**Mn5C2 (C2/c): reaching a target in-plane stress by varying the biaxial strain in the (001) plane**

This search concerns Mn5C2 (C2/c). We want its in-plane stress to come to 8.31 GPa, within 2.00 GPa, by choosing the biaxial strain in the (001) plane. Each setting is calculated with PBEsol in GPAW 26.7.0. Settings in between cannot be run. The allowed settings are -3, -1.5, +1.5 and +3 %.

The first setting tried is −3 %. It yields −15.46 GPa. So far the result is too low. Since more stretching needs more tensile stress, we move to +1.5 %. The result is 8.62 GPa. The value lies within the tolerance. We stop after two runs.